At which share of Cl replaced by Br does the volume per atom of SrHCl (P4/nmm) come to 19.4 Å³, within 0.1 Å³? The question is addressed by calculations with PET-OMAD-S, carried out in UPET 0.3.1. Runs can be carried out at 0, 25, 50, 75 and 100 %, and at no other settings.

At 0 %, the initial calculation yields 18.8 Å³.

Because the opening run at the extreme end of the range already produced a value below the target, the search could move in one direction only. At 25 % the result was 19.3 Å³. This lies within the tolerance, and the search ends.